**Target volume per atom for NbWSi4 (Amm2): search over biaxial strain in the (010) plane**

Calculations with r2SCAN in VASP are used to determine the biaxial strain in the (010) plane at which the volume per atom of NbWSi4 (Amm2) equals 14.637 Å³, within 0.030 Å³. Calculations are available only at the following settings: -1.2, 0, +1.2 and +2.4 %.

A first calculation at 0 % gives 14.250 Å³. It is known that stretching a crystal usually gives it more volume. As the value was too low, the search moved to +2.4 %, and the result was 14.654 Å³. The deviation from the target is within the tolerance. The search therefore ends. Interpolation between the runs gives about +2.30 % as the setting for exactly 14.637 Å³.